At what strain along [111] under uniaxial stress does the transverse strain of BaZrO3 (cubic perovskite) come to 0.32 %, give or take 0.07 %? This search answers the question with PBEsol calculations run in VASP 6.6.1. Runs are available at -2.4, -1.2, +1.2 and +2.4 % and at no other settings.

We begin at -2.4 % and obtain 0.67 %. The value obtained so far is too high. Since a crystal that is stretched in one direction usually shrinks across it, the next run uses +1.2 %, which gives -0.32 %. The linear estimate from the last two runs is about -1.1 %. The nearest setting we can use is -1.2 %, and it gives 0.33 %. That is within the tolerance, and the search stops here, after three runs in total.